RbCl (CsCl type): setting the band gap by thickness of a film with (110) faces

For RbCl (CsCl type), runs with HSE06@PBE in GPAW search for the thickness of a film with (110) faces that brings the band gap to 5.534 eV, within 0.006 eV. Geometries come from an earlier relaxation with PBEsol. Sampling is restricted to 8.2, 11, 13.7 and 16.5 Å, with nothing in between.

At 8.2 Å, the first run gives 5.447 eV.

Too low: that was the outcome of the first run, made at the end of the available range. With the search now confined to one side, 13.7 Å is tried next and gives 5.558 eV.

With the target between the values at 8.2 Å and 13.7 Å, the next run at 11 Å gives 5.535 eV.

The target of 5.534 eV is met within the tolerance, and the search is complete after three runs.

The table gives every run in order of execution.

| thickness (Å) | band gap (eV) |
|---|---|
| 8.2 | 5.447 |
| 13.7 | 5.558 |
| 11 | 5.535 |